We look for a Young's modulus of 161 GPa, within 5 GPa, among 11 crystals that contain tantalum. The Young's modulus is calculated with SevenNet-0 in SevenNet 0.13.0, one candidate at a time.

From earlier calculations, each candidate has a known volume per atom. The table collects them.

| candidate | volume per atom (Å³) |
|---|---|
| Y2TaNbO8 (P1) | 12.4 |
| Hf3Ta2WN6 (P-6) | 11.9 |
| Ta3AgW4 (Pm) | 16.9 |
| ScTaMnCo (P4mm) | 14.4 |
| HfTiTaRuO8 (P-1) | 11.7 |
| TaW3Si7Ge (Imm2) | 14.2 |
| TiTaNbAl9 (Fmm2) | 16.0 |
| ScTaCo2 (P4/mmm) | 14.9 |
| TiTaPb2O6 (P4/mmm) | 13.2 |
| Ta2CrC3 (Immm) | 10.6 |
| CaTa2SnO7 (Imma) | 13.7 |

To choose, we use what earlier results show for crystals that contain tantalum. Those with a larger volume per atom mostly have a lower Young's modulus. Our first calculation is for CaTa2SnO7. It gives 203 GPa. We are above the target. So we look for a larger volume per atom. ScTaMnCo, at 14.4 Å³, gives 82 GPa. A straight line through the last two results puts the target at a volume per atom of about 13.9 Å³. Of the crystals left, TaW3Si7Ge comes nearest, at 14.2 Å³. It gives 160 GPa. This is the crystal we were looking for.